To find which of 10 crystals of space group Cmmm that contain gallium reaches a maximum zone-centre phonon frequency without LO shift of 328.6 cm⁻¹ within 20.0 cm⁻¹, candidates are calculated in turn with PET-OMAD-S in UPET. Previous calculations supply the volume per atom of all candidates, as shown in the table below.

```json
[
  {"candidate": "YGa2Pd", "volume per atom (Å³)": 19.019},
  {"candidate": "Sc7GaN8", "volume per atom (Å³)": 10.937},
  {"candidate": "Ga2HgAs2", "volume per atom (Å³)": 20.417},
  {"candidate": "MgGa2As2", "volume per atom (Å³)": 20.200},
  {"candidate": "VGaO4", "volume per atom (Å³)": 9.817},
  {"candidate": "LiGa2As2", "volume per atom (Å³)": 18.163},
  {"candidate": "VGaS4", "volume per atom (Å³)": 18.393},
  {"candidate": "Ti4Al3Ga", "volume per atom (Å³)": 15.578},
  {"candidate": "Hf2AlGa", "volume per atom (Å³)": 18.109},
  {"candidate": "ScAlGa2N4", "volume per atom (Å³)": 9.605}
]
```

In earlier results for crystals of space group Cmmm that contain gallium, candidates with a larger volume per atom have mostly had a lower maximum zone-centre phonon frequency without LO shift. This is used here to narrow the choice.

The first candidate is ScAlGa2N4, and its maximum zone-centre phonon frequency without LO shift comes out as 650.8 cm⁻¹. The value is above the target. The next candidate therefore has a larger volume per atom: Ti4Al3Ga, at 15.578 Å³, gives 329.5 cm⁻¹. This is the crystal the search was looking for, so no further candidates need to be checked.